Here the question is which of 10 indium-doped crystals reaches a substitution energy of 1.1 eV, within 0.1 eV. The candidates are calculated with PBEsol in GPAW 26.7.0, one at a time. The table below lists the change in volume per atom of each candidate, taken from earlier calculations.

| candidate | crystal structure | defect | change in volume (%) |
|---|---|---|---|
| Ge3TeSeS | P3m1 | In-doped, cell of 24 atoms | 0.846 |
| Si5SnC6 | Cm | In-doped, cell of 36 atoms | 2.371 |
| Ru4Si3Ge | R3 | In-doped, cell of 32 atoms | 1.374 |
| ZnGeO3 | R-3 | In-doped, cell of 40 atoms | 2.001 |
| Ti2NbAl3 | P-3m1 | In-doped, cell of 36 atoms | 0.904 |
| SiGe3Sn2 | P3m1 | In-doped, cell of 24 atoms | -0.234 |
| Cu2HgSiSe4 | I-4 | In-doped, cell of 32 atoms | 1.857 |
| V3Ge | Pm-3n | In-doped, cell of 32 atoms | 1.624 |
| MgCdS2 | P3m1 | In-doped, cell of 36 atoms | 1.094 |
| SrZn2P2 | P-3m1 | In-doped, cell of 30 atoms | 1.946 |

Earlier results for indium-doped crystals show that those with a larger change in volume per atom mostly have a higher substitution energy, and this guides the choice of candidates. The first candidate is In-doped Ti2NbAl3, with a substitution energy of 0.5 eV. That is too low, so the next candidate should have a larger change in volume per atom: In-doped Ru4Si3Ge, at 1.374 %. It gives 1.6 eV. A straight line through the last two results puts the target at a change in volume per atom of about 1.160 %. Of the remaining candidates, In-doped MgCdS2 comes nearest, with 1.094 %, and gives 1.1 eV. That is close enough to 1.1 eV, and the search ends with this crystal.